At which biaxial strain in the (10-10) plane does the volume per atom of SiC (P3m1) come to 9.975 Å³, to within 0.050 Å³? This question is addressed through PBE calculations carried out in VASP 6.6.1. Calculations can be carried out only at the following settings: -3, -1.5, 0, +1.5 and +3 %.

The initial run was made at 0 % and produced 10.498 Å³. Because stretching a crystal usually gives it more volume, a value that is too high indicates which side of the range to pursue. The run at −3 % was chosen on that basis and yields 9.982 Å³. The search is therefore complete, having required two runs in total.